Among 9 crystals that contain chlorine, a crystal is sought whose effective hole mass lies within 0.04 mₑ of 0.32 mₑ. The effective hole mass is obtained candidate by candidate from PBE calculations in PySCF. Prior to these calculations, the crystal structures had been relaxed with PBEsol.

Earlier calculations give the following values of the minimum direct gap for the candidates.

\begin{tabular}{lr}
\hline
candidate & minimum direct gap (eV) \\
\hline
CsPbBrCl2 (P4/mmm) & 1.4 \\
Ca3PCl3 (Pm-3m) & 1.8 \\
CaCl2 (Pnnm) & 5.4 \\
Tl3Br2Cl (P-6m2) & 1.8 \\
CsPbIBrCl (Pmmm) & 1.3 \\
BaPCl (Cc) & 0.7 \\
Cs2Pb2BrCl5 (Cmmm) & 1.9 \\
CsGeBrCl2 (P4/mmm) & 0.4 \\
Cs2SnPbCl6 (P4/mmm) & 1.1 \\
\hline
\end{tabular}

Among crystals that contain chlorine, earlier results indicate that a larger minimum direct gap mostly goes with a larger effective hole mass. The selection of candidates is guided accordingly.

The search started from CaCl2, for which the calculated effective hole mass is 3.26 mₑ.

Because the result is too high, a candidate with a smaller minimum direct gap followed, namely CsPbIBrCl with 1.3 eV. The calculated value is 0.15 mₑ.

The last two results, taken on a straight line, point to a minimum direct gap of approximately 1.5 eV. This is best matched among the remaining crystals by CsPbBrCl2, with 1.4 eV. The result was 0.15 mₑ.

The last result is too low, so a crystal with a larger minimum direct gap was taken next: Tl3Br2Cl, with a minimum direct gap of 1.8 eV. It gave 0.34 mₑ.

The result matches the target of 0.32 mₑ, so this is the crystal that was looked for.